**Selecting from crystals that contain carbon by density**

The target is a density of 6.41 g/cm³ within 0.30 g/cm³. Candidates are 13 crystals that contain carbon, calculated successively with PBEsol in VASP. For guidance, the mean atomic mass of each candidate is listed:

```
candidate	structure	mean atomic mass (u)
Si4C	I-4m2	25
Zr5HfCN5	P3m1	60
Ti5AlSiC3	R3m	33
Pb9C	I-4	188
W4C3	R-3m	110
MoGeSnC	Pmm2	75
TaNb3C4	Pm-3m	63
CrRuCN	P6_3mc	45
Ti4WC5	R-3m	44
Li2PdC2	P-3m1	29
SrSe2C2N2	C2/c	43
ZrVC2	R-3m	42
Ti2Fe4PbC	R-3m	67
```

For crystals that contain carbon, earlier results link a higher mean atomic mass mostly to a higher density. This guides the selection. Pb9C is tried first, with a density of 10.32 g/cm³. The value is too high. W4C3, with a lower mean atomic mass (110 u), gives 16.40 g/cm³. Against the rule of thumb, the value for W4C3 moved away from the target. The mean atomic mass is therefore only a partial guide, and the search proceeds. To lower the result, the next candidate has a lower mean atomic mass: Si4C at 25 u, yielding 2.64 g/cm³. A straight line through the last two results puts the target at a mean atomic mass of about 48 u. Of the remaining candidates, CrRuCN (45 u) comes nearest and gives 8.34 g/cm³. Joining the last two results by a straight line gives a mean atomic mass of about 38 u for the target. ZrVC2, with 42 u, is nearest and gives 6.48 g/cm³. With this result, the crystal matching 6.41 g/cm³ is found.